A Young's modulus of 88.95 GPa is wanted, within 7.00 GPa. The candidates are 8 crystals of space group R-3m that contain ruthenium. Each is calculated in turn, with PET-OMAD-S in UPET.

The mean nearest-neighbour distance of each candidate is known from earlier calculations. The values are listed below.

| candidate | mean nearest-neighbour distance (Å) |
|---|---|
| Sc4ZnGa2Ru | 2.7814 |
| TiTaAl2Ru4 | 2.6126 |
| CuAg3Ru4 | 2.6761 |
| Lu4Ag2AuRu | 2.9122 |
| CuRu | 2.6052 |
| Cu3AgRu4 | 2.6250 |
| Nb3Ru2N5 | 2.1288 |
| RuWN2 | 2.1429 |

For crystals of space group R-3m that contain ruthenium, earlier results indicate that a larger mean nearest-neighbour distance mostly goes with a lower Young's modulus. The candidates are chosen with this in mind. For Cu3AgRu4, taken first, a Young's modulus of 205.83 GPa is found. Too high a value is found. Next comes Sc4ZnGa2Ru, whose mean nearest-neighbour distance is larger, at 2.7814 Å. The result is 109.26 GPa. This is too high. So a crystal with a larger mean nearest-neighbour distance is taken next: Lu4Ag2AuRu, with 2.9122 Å. It gives 90.45 GPa. This crystal meets the requirement. The search is finished after three runs.